**Finding a crystal with a wanted minimum direct gap among crystals of space group R-3c that contain oxygen**

The aim is to find, among 14 crystals of space group R-3c that contain oxygen, one with a minimum direct gap of 4.2 eV (tolerance 0.2 eV). Each candidate is calculated in turn with r2SCAN in VASP. All crystal structures had been relaxed with PBE before these calculations.

Listed below is the mean atomic mass of each candidate, already known:

\begin{tabular}{lr}
\hline
candidate & mean atomic mass (u) \\
\hline
AlBO3 & 17.16 \\
YAlO3 & 32.78 \\
LuYO3 & 62.37 \\
InBO3 & 34.73 \\
Sc2O3 & 27.58 \\
ScInO3 & 41.55 \\
GaBiO3 & 65.34 \\
GaInO3 & 46.51 \\
Y2O3 & 45.16 \\
LaAlO3 & 42.78 \\
GaBO3 & 25.71 \\
LuScO3 & 53.58 \\
YGaO3 & 41.33 \\
MgCO3 & 16.86 \\
\hline
\end{tabular}

The choice is guided by earlier results for crystals of space group R-3c that contain oxygen: where the mean atomic mass is higher, the minimum direct gap is mostly smaller.

1. The first candidate is AlBO3, with a minimum direct gap of 6.9 eV.
2. Since the value is too high, we pick Y2O3 with its higher mean atomic mass (45.16 u) and obtain 5.2 eV.
3. A straight line through the last two results puts the target at a mean atomic mass of about 61.63 u. Closest among those left is LuYO3 (62.37 u), which gives 4.3 eV.

The target, 4.2 eV, is met within tolerance, so the search ends with this crystal after three runs.